The effective hole mass of crystals of space group C2/m that contain nitrogen and the search for a specified value

Among 8 crystals of space group C2/m that contain nitrogen, one with an effective hole mass within 0.04 mₑ of 0.50 mₑ is sought. Calculations are performed with r2SCAN+rVV10 in the unnamed plane-wave code for a single candidate at a time. The table below lists the minimum direct gap of the candidates, taken from earlier calculations.

```
candidate   minimum direct gap (eV)
Sc6InN7                         1.3
Y6AlN7                          1.1
Sc4BN5                          1.3
AlB3N4                          3.1
Sc6GaN7                         1.2
Sc4GaN5                         1.6
Sr2SiN2Cl2                      3.6
Sc6BN7                          1.1
```

Earlier results for crystals of space group C2/m that contain nitrogen show that those with a larger minimum direct gap mostly have a larger effective hole mass. This guides the choice of candidates.

1. Starting with Y6AlN7, one obtains an effective hole mass of 0.41 mₑ.
2. As the result falls short of the target, the next candidate should have a larger minimum direct gap. Sc6GaN7, at 1.2 eV, is chosen and yields 0.42 mₑ.
3. This is too low, so a crystal with a larger minimum direct gap is taken next. The choice is Sc6InN7, with a minimum direct gap of 1.3 eV, and it gives 0.47 mₑ.

Accordingly, this is the crystal sought, and the search is concluded.